At what strain along [001] under uniaxial stress does the minimum direct gap of AlAs (zinc blende) reach 1.59 eV, to within 0.01 eV? We answer this with calculations using PBEsol in FLEUR. The crystal structures used here had been relaxed beforehand with PBE. We can carry out runs at 0, +1.5, +3 and +4.5 % and at no other settings.

At 0 %, the starting point, the result is 1.67 eV.
An extreme setting was used first, and it produced a value above what we want. The search can only go one way from there. The next run, with +3 %, gives 1.51 eV.
By a straight-line estimate from the two latest runs, we need about +1.5 %. The closest setting is +1.5 %, which gives 1.59 eV.
That is close enough to the target of 1.59 eV, so we stop.

To keep track of the procedure, the table below shows every run in turn, from the first to the last.

```
strain (%)  minimum direct gap (eV)
0                              1.67
3                              1.51
1.5                            1.59
```